### Finding the strain along [001] under uniaxial stress that gives KCr3O8 (C2/m) a chosen volume per atom

The strain along [001] under uniaxial stress is varied until the volume per atom of KCr3O8 (C2/m) comes to 14.571 Å³, within 0.020 Å³. The runs use PBEsol in VASP 6.6.1. The search is limited to the settings -2, -1, 0, +1 and +2 %, since runs are possible there and nowhere else.

The search starts at 0 %. The result is 14.773 Å³.

So far the result is too high. It is known that stretching a crystal usually gives it more volume. This points to −1 % as the next setting, which gives 14.684 Å³.

Drawing a straight line through the last two results puts the target near −2.3 %. The next run is at −2 %, the nearest setting available, and gives 14.583 Å³.

That meets the target within the tolerance, so the search finishes with three runs.